The target here is a lattice parameter c of 2.735 Å for Ti (P6/mmm), accepted within 0.003 Å. Runs at different values of the pressure are calculated with LDA in GPAW until one meets it. Only the settings 0, 3, 6 and 12 GPa can be computed.

The starting point is 0 GPa, and the result there is 2.769 Å.
A result that is too high can be corrected with a known relation, namely that pressure usually shortens the lattice parameters. Following it, the search continues at 3 GPa, which gives 2.751 Å.
A straight line through the last two runs reaches the target at about 5.7 GPa. The nearest available setting is 6 GPa, which gives 2.734 Å.
With this result inside the tolerance, the workflow stops, having used three runs in total.